### Fermi velocity of MnNi2Pt (Pmmm) as a function of strain along [001] under uniaxial stress

The search described here concerns the strain along [001] under uniaxial stress at which the Fermi velocity of MnNi2Pt (Pmmm) attains 2.285 ×10⁵ m/s, allowing a deviation of 0.006 ×10⁵ m/s. It relies on calculations with PBE, run in Quantum ESPRESSO 7.5. Calculations can be performed only at the following settings: -1, -0.5, 0, +0.5 and +1 %.

A first calculation is carried out at 0 % and returns 2.334 ×10⁵ m/s. This value is too high, and a single run does not indicate in which direction to proceed. A second run is therefore made at −1 %, giving 2.403 ×10⁵ m/s. A linear estimate based on the last two results places the target near +0.71 %. The run is therefore made at +0.5 %, the closest available setting, and yields 2.301 ×10⁵ m/s. The last run approached the target but did not reach it. Continuing in the same direction, a calculation at +1 % returns 2.272 ×10⁵ m/s. The target of 2.285 ×10⁵ m/s is bracketed by the results for +0.5 % and +1 %, which are neighbours among the available settings, and neither is within the tolerance. The setting +1 % comes nearest, with 2.272 ×10⁵ m/s, and a straight-line interpolation suggests that the target corresponds to about +0.78 %.